Among 10 crystals of space group Pmm2, we look for a Young's modulus of 63.7 GPa, within 4.0 GPa, and run LDA in CP2K on one candidate at a time. Earlier calculations give the formation energy of each candidate, as the table lists.

| candidate | formation energy (eV/atom) |
|---|---|
| Si7Sn | 0.0599 |
| SiGe2Sn | 0.0822 |
| Mg2Cd2Te2SeS | -0.7404 |
| HgPb3Te3S | -0.3052 |
| Al2In2SbAsP2 | -0.2965 |
| ZnSn3O4 | -1.3198 |
| Cu3Ag3Sn2 | 0.0696 |
| GaInSbAs | -0.1582 |
| B4SbAsP2 | -0.0736 |
| Hg4TeSe3 | -0.1798 |

The choice follows a trend in earlier results for crystals of space group Pmm2: a higher formation energy usually comes with a higher Young's modulus.

The search starts with Si7Sn and yields 144.0 GPa.

The result exceeds the target. We therefore pick HgPb3Te3S, whose formation energy is lower at -0.3052 eV/atom, and obtain 55.9 GPa.

From a linear estimate, the target lies at a formation energy of about -0.2729 eV/atom. Among the candidates left, Al2In2SbAsP2 is closest with -0.2965 eV/atom, giving 88.7 GPa.

The search rule, applied to the results so far, puts the formation energy of the wanted crystal between -0.3052 eV/atom and -0.2965 eV/atom. No remaining candidate has a formation energy in that window, so the screening stops here. The nearest value comes from HgPb3Te3S, with 55.9 GPa.